The mean nearest-neighbour distance of NaInO (P4/mmm) as a function of biaxial strain in the (001) plane

We searched for the biaxial strain in the (001) plane that brought the mean nearest-neighbour distance of NaInO (P4/mmm) to 2.2458 Å, to within 0.0010 Å, using LDA calculations in SIESTA 5.4.2. Only a fixed set of settings was available for the simulations: -2.4, -1.2, 0, +1.2 and +2.4 %.

The initial run was made at 0 % and gave 2.2520 Å.

The value so far was too high. Since stretching a crystal usually moves its atoms apart, the next run used -1.2 %, which gave 2.2457 Å.

That settled it. The result lay within the tolerance, and two runs had been enough.